At what biaxial strain in the (001) plane does the strain normal to the plane of InP (zinc blende) reach 3.269 %, within 0.300 %? Calculations with PBE+D3(BJ) in CP2K 2026.2 answer this. Runs are possible only at -3, -1.5, +1.5 and +3 %.

The first run, at +1.5 %, gives −1.718 %. The result is too low, and a crystal that is stretched in a plane usually gets thinner across it. So −3 % is the next setting. It yields 3.309 %. Close enough to the target of 3.269 %. The search ends after two runs. Between the runs, interpolation gives about −2.96 % for exactly 3.269 %.